The aim is to identify which of 10 crystals of space group I4/m has an elastic constant C11 of 369.14 GPa, to within 10.00 GPa. The elastic constant C11 is calculated with r2SCAN in the unnamed plane-wave code, one candidate at a time.

The volume per atom of each candidate is known from earlier calculations and is listed in the following table.

```
candidate  volume per atom (Å³)
ThIn4C4                   16.37
Sn4S5                     24.48
Co4W                      11.56
Hf5Se4                    21.19
Nb5Se4                    18.96
TaPt4                     15.58
Ni4W                      11.35
Ti5Se4                    18.20
Zr5Se4                    22.23
CrPt4                     15.02
```

For crystals of space group I4/m, previous results suggest that the volume per atom and the elastic constant C11 tend to move in opposite directions: those with a larger volume per atom mostly have a lower elastic constant C11. This serves as a guide in the present search. Starting with Nb5Se4, the calculated elastic constant C11 is 172.54 GPa. To raise the result, a candidate with a smaller volume per atom is selected, namely Co4W (11.56 Å³). It yields 367.47 GPa. As this value is within the tolerance of the target, the search is concluded, and this crystal is the one sought.